### The strain along [001] under uniaxial stress at which Si4Ge3SnC2 (Cm) reaches a given density

The task is to find the strain along [001] under uniaxial stress at which Si4Ge3SnC2 (Cm) has a density of 4.541 g/cm³, within 0.005 g/cm³. The runs use PET-OMat-S in UPET 0.3.1. Only the following settings are available: -2, -1, 0, +1 and +2 %.

At -2 %, the first run gives 4.579 g/cm³. Because stretching a crystal usually lowers its density and the current value is too high, the next setting to try is 0 %. This yields 4.530 g/cm³.

The results at -2 % and 0 % bracket the target. So -1 % is next. Result: 4.555 g/cm³. The target of 4.541 g/cm³ sits between two neighbouring settings, -1 % and 0 %. Neither result is within the tolerance. The best available choice is 0 %, which gives 4.530 g/cm³. A linear estimate places the target at about -0.4 %.